Adjusting the biaxial strain in the (001) plane to set the strain normal to the plane of Ni2PdPtGe4 (Pm)

For Ni2PdPtGe4 (Pm), the aim was to find the biaxial strain in the (001) plane at which the strain normal to the plane came to 1.17 %, to within 0.20 %. This was done by calculations with r2SCAN, using VASP 6.6.1. Calculations could be performed at -2, -1, +1 and +2 %, and at these settings alone.

The first run, at -2 %, gave 2.22 %.
So far the result had been too high. It is known that a crystal that is stretched in a plane usually gets thinner across it. The search therefore moved to +1 %, and this gave -1.07 %.
A straight line through the two most recent runs met the target at roughly -1.0 %. Since -1 % was the nearest available setting, it was taken next. It gave 1.09 %.
Since the value was within the tolerance, the search concluded, having required three runs in all.